## Screening films that contain boron for their density of states near the Fermi level

We look among 12 films that contain boron for one with a density of states near the Fermi level of 0.68 states/eV per atom, within 0.02 states/eV per atom. The density of states near the Fermi level is calculated with PBE in GPAW, one candidate after another.

The following table gives the mean nearest-neighbour distance for each candidate. All values come from earlier calculations.

```
candidate      crystal structure                    film  mean nearest-neighbour distance (Å)
NiB(001)                    Cmcm                   7.5 Å                                1.936
Pt2B(10-10)             P6_3/mmc                   7.6 Å                                2.140
NbMnB2(010)                 Amm2                   4.8 Å                                1.988
VB2(11-20)                     –   8 Å, V at the surface                                1.899
Be2B(111)           antifluorite                  13.2 Å                                1.962
Fe2MoB4(001)                Immm                   6.3 Å                                1.952
Ni2B(101)                 I4/mcm                   6.5 Å                                2.026
V2Cr3B5(001)                   –   7 Å, V at the surface                                1.953
W2B(101)                  I4/mcm                   5.4 Å                                2.302
Sc2BC2(110)               I4/mmm                   9.4 Å                                1.775
Ta7Nb2B6(100)                  –  9 Å, Nb at the surface                                2.170
V2WB3(001)                     –   9 Å, W at the surface                                2.005
```

Among films that contain boron, a larger mean nearest-neighbour distance mostly goes with a higher density of states near the Fermi level, as earlier results show. This tells us which candidates to try first.

Our first calculation is for Sc2BC2(110), and the result is 0.32 states/eV per atom. We are below the target, so a crystal with a larger mean nearest-neighbour distance comes next. For Ni2B(101), with 2.026 Å, the value is 0.68 states/eV per atom. The value for Ni2B(101), 0.68 states/eV per atom, meets the target of 0.68 states/eV per atom. In total, two runs were needed.